At which biaxial strain in the (0001) plane does the minimum direct gap of Ge3N4 (P6_3/m) come to 1.383 eV, to within 0.040 eV? Calculations with PBE in VASP are used to find out. Permitted settings for the runs: 0, +1, +2 and +3 %.

The search starts at 0 %, with a result of 1.865 eV. Starting from an end setting gave a result that is too high. The search therefore proceeds in the one direction left open, to +1 %, where the result is 1.633 eV. A straight line through the last two points meets the target at about +2.1 %, so the next run is at +2 %, the nearest available setting. It gives 1.379 eV. This is within the tolerance, and the search ends.